The question is at which biaxial strain in the (0001) plane the minimum direct gap of La2MgSiO6 (R-3) comes to 6.315 eV to within 0.030 eV. It is answered by calculations with PBEsol0 in VASP 6.6.1. The crystal structures had been relaxed beforehand with HSE06. The protocol allows calculations at -3.6, -2.4, -1.2 and 0 % and at no intermediate or further settings.

Starting at -3.6 %, the calculation yields 5.779 eV. Since the result at the extreme setting was already too low, the search continues on the one remaining side with -2.4 %, which gives 6.090 eV. Drawing a straight line through the two latest results puts the target near -1.5 %, so the next run is at -1.2 %. It gives 6.327 eV. The result agrees with the target of 6.315 eV to within the tolerance, so the search is complete after three runs.